We determine the biaxial strain in the (100) plane for which the density of LaTa2AlO8 (C2) comes to 6.52 g/cm³, within 0.02 g/cm³, by a sequence of calculations with PBE in VASP. At settings other than -1, 0, +1 and +2 %, no runs could be done.

The first run, at 0 %, gives 6.72 g/cm³.

It is known that stretching a crystal usually lowers its density. With the current value too high, the search therefore moves to +2 %, where the result is 6.51 g/cm³.

Since this value satisfies the tolerance, the search terminates after two runs.